Which of 9 sheets that contain molybdenum has an electron affinity of 4.04 eV, within 0.04 eV? The electron affinity is calculated for one candidate at a time, with rVV10 in the unnamed code.

From earlier calculations, we already have the mean nearest-neighbour distance for each candidate:

```
candidate          form  mean nearest-neighbour distance (Å)
W2MoS6     single layer                               2.4354
CoMoTeO6   single layer                               1.8741
WMoSe4     single layer                               2.5680
Mo5Te2Se8  single layer                               2.5897
MoSeS          4 layers                               2.4770
MoTe2          2 layers                               2.7638
WMoTe4         3 layers                               2.7652
MoTeSe         3 layers                               2.6327
ZnMoO4         2 layers                               1.8529
```

A rule from earlier results applies to sheets that contain molybdenum. Those with a larger mean nearest-neighbour distance mostly have a smaller electron affinity. So the mean nearest-neighbour distance guides the choice.

The first candidate is CoMoTeO6. Its electron affinity comes out at 5.72 eV. Above target, so the search turns to a larger mean nearest-neighbour distance. WMoTe4 has 2.7652 Å and gives 3.99 eV. The linear estimate is a mean nearest-neighbour distance of about 2.7394 Å. Nearest among the rest is MoTe2, with 2.7638 Å. Its result is 4.02 eV. Close enough. This is the crystal with a result near 4.04 eV, and no more candidates are needed.